The aim was to identify, among 13 crystals of space group Pm, a crystal whose mean nearest-neighbour distance is 1.9211 Å to within 0.0200 Å, with each candidate calculated in turn by PBE in VASP. Each candidate's mean atomic mass, known in advance, is listed below.

| candidate | mean atomic mass (u) |
|---|---|
| Ga2In2AsP3 | 67.1 |
| Hg4TeSe2S | 140.0 |
| AlInAsP | 61.9 |
| GaInAsN | 68.4 |
| ZrTi3O8 | 30.2 |
| V3In3As8 | 78.3 |
| NbV2MoO8 | 34.9 |
| Mg2ZnCdS4 | 44.3 |
| ZrHf2Ti3H6 | 49.8 |
| ZrSi4Sn3S2O14 | 35.3 |
| Zn4Cd4TeSe3S4 | 75.2 |
| BaSrTi2O6 | 41.7 |
| Al2Ga6Sb2AsP5 | 59.1 |

The choice among the candidates is guided by earlier results for crystals of space group Pm, in which a higher mean atomic mass mostly came with a larger mean nearest-neighbour distance. We began with V3In3As8, whose mean nearest-neighbour distance comes out as 2.4799 Å. The value lies above the target, and the next candidate, ZrTi3O8, has a lower mean atomic mass of 30.2 u. It yields 1.8720 Å. A linear estimate from the last two results places the target near a mean atomic mass of 34.1 u. The closest remaining candidate is NbV2MoO8, with 34.9 u. It gives 1.9404 Å. With this result, the search has found the crystal it was looking for, after three runs.